**A search over shear strain between [001] and [110] for a chosen minimum direct gap of Li3Sb (Fm-3m)**

The aim was to find the shear strain between [001] and [110] at which the minimum direct gap of Li3Sb (Fm-3m) reached 2.083 eV, within 0.020 eV. This was done with PBEsol+D3 calculations in PySCF. Prior to these calculations, r2SCAN had been used to relax the crystal structures. The calculations were restricted to the settings 0, +1.8, +3.6 and +5.4 %, and no other values were accessible.

The search began at +1.8 %, which gave 2.187 eV.
Too high a value had been obtained, and with only one run the direction was unclear. At +3.6 %, the second run gave 2.084 eV.
This met the target within the tolerance, which concluded the search.